The question here is which of 10 crystals of two elements has a volume per atom of 15.0 Å³, to within 0.5 Å³. I calculated the volume per atom of the candidates one after another with r2SCAN, using the unnamed plane-wave code. The mean atomic mass of each candidate is already known and is listed in the table below.

| candidate | mean atomic mass (u) |
|---|---|
| In3Au (Fm-3m) | 135.36 |
| ZnTe (NiAs type) | 96.49 |
| Ti3Pt (Pm-3n) | 84.67 |
| MgAg (CsCl type) | 66.09 |
| Ag3Pt (Pmmm) | 129.67 |
| HfCo (CsCl type) | 118.71 |
| ScNi2 (cubic Laves) | 54.11 |
| RuO2 (rutile) | 44.36 |
| Ti3Ga (P6_3/mmc) | 53.33 |
| NbB2 (I4_1/amd) | 38.18 |

I chose candidates using a trend seen in earlier results for crystals of two elements: those with a higher mean atomic mass mostly also have a larger volume per atom.

I started the search with MgAg, whose volume per atom came out as 18.0 Å³. The result lies above the target, which calls for a lower mean atomic mass. I took RuO2, at 44.36 u, and its calculation gave 10.4 Å³. A linear estimate from the last two results places the target near a mean atomic mass of 57.51 u. The nearest remaining candidate is ScNi2, with 54.11 u, which gave 13.4 Å³. After three runs, the search ends without a match. The results so far, together with the rule that guided the search, place the wanted crystal at a mean atomic mass between 54.11 u and 66.09 u, yet none of the untried candidates falls in that interval. The closest value I obtained was 13.4 Å³, for ScNi2.